### Lattice parameter a of Sr (fcc) and the share of Sr replaced by Ca required for a given value

Which share of Sr replaced by Ca gives Sr (fcc) a lattice parameter a of 4.19 Å, to a tolerance of 0.02 Å? Runs with PET-OMAD-S in UPET settle the question. Only the settings 0, 33.3, 66.7, 83.3 and 100 % may be used for the runs.

At 66.7 %, the starting point, the result is 3.96 Å.

The value falls short of the target. As one run does not reveal the direction, 0 % is tried next, giving 4.19 Å.

That result lies within the tolerance, and the search is complete.